The aim is to find the biaxial strain in the (001) plane for which HfO2 (rutile) has a band gap of 5.604 eV, with a tolerance of 0.010 eV. Each run is a calculation with HSE06@PBE in GPAW 26.7.0. All crystal structures were first relaxed with PBE, and the calculations were then done on those structures. Keep in mind that runs exist for -2, -1, 0, +1 and +2 % only.

The search begins with a run at +1 %. The result is 5.669 eV. That is too high, and one run alone does not show which way to go, so a second run is made at -1 %. It gives 5.810 eV.

A straight line through the two latest points meets the target at roughly +1.9 %, so the next run is at the nearest available setting, +2 %. It yields 5.610 eV. With this result the target of 5.604 eV is met, and the search ends.